For RbPbBr3 (cubic perovskite), the goal is a volume per atom of 36.96 Å³ within 0.40 Å³, and the pressure that gives it is sought through PBE calculations in GPAW. Only the settings 0, 2, 4 and 6 GPa were available for the runs.

At 0 GPa, the first run yields 42.84 Å³.

So far the result is too high, and because pressure lowers the volume per atom, the search moves to 4 GPa. There the calculation gives 36.87 Å³.

With this value inside the tolerance, the search stops after two runs.

Interpolation between the runs puts the setting for exactly 36.96 Å³ at about 3.94 GPa.